Target minimum direct gap for AlCuTe2 (single layer): search over strain along the line at right angles to a shortest lattice vector under uniaxial stress

Calculations with PW91 in Quantum ESPRESSO are used to determine the strain along the line at right angles to a shortest lattice vector under uniaxial stress at which the minimum direct gap of AlCuTe2 (single layer) equals 0.3 eV, within 0.1 eV. Runs can be performed at 0, +1.5, +3 and +6 %, and at no other setting.

A first calculation at +1.5 % gives 0.8 eV. The value is too high. One run does not indicate the direction, so a second run follows at +3 %, giving 0.6 eV. From a straight line through the two latest runs, the target lies at about +5.2 %. The nearest setting available is +6 %. It gives 0.3 eV. This meets the target within the tolerance. In total, three runs were needed.